# Matching a required mean nearest-neighbour distance of MgO (rock salt) through the strain along [110] under uniaxial stress

This search looked for the strain along [110] under uniaxial stress that gave MgO (rock salt) a mean nearest-neighbour distance of 2.071 Å, within 0.001 Å. The mean nearest-neighbour distance was calculated with r2SCAN0, using VASP. Runs were possible only at the settings -2.25, -1.5, -0.75 and 0 %, so the calculations were limited to these values.

The search began at -0.75 %, with a result of 2.078 Å. At this point the value was too high. From physics, stretching a crystal usually moves its atoms apart. Following this, -2.25 % was run next and gave 2.064 Å. A linear estimate based on the last two runs gave about -1.50 %. The run at the nearest available setting, -1.5 %, gave 2.071 Å. This result was close enough to the target of 2.071 Å, and the search was stopped after three runs.

The following table summarises the runs described above in the order in which they were performed.

```
strain (%)  mean nearest-neighbour distance (Å)
-0.75                                     2.078
-2.25                                     2.064
-1.5                                      2.071
```